This problem asks for the biaxial strain in the (001) plane that brings the mean nearest-neighbour distance of Pd2Pt2Si3Ge (Pm) to 2.4218 Å, within 0.0008 Å. Each run is a PBEsol calculation in the unnamed plane-wave code. Only the settings -2.4, -1.6, -0.8 and 0 % are available for the runs.

Starting at −2.4 %, the calculation gives 2.4200 Å. With the value too low, the choice of the next setting follows from physics: stretching a crystal usually moves its atoms apart. The run at −0.8 % gives 2.4282 Å. As the target lies between the results at −2.4 % and −0.8 %, a setting between them, −1.6 %, is tried next. It gives 2.4242 Å. No available setting meets the target of 2.4218 Å. The neighbouring settings −2.4 % and −1.6 % bracket it, yet both results fall outside the tolerance. The nearest is −2.4 %, at 2.4200 Å, and linear interpolation between the two places the target at about −2.06 %.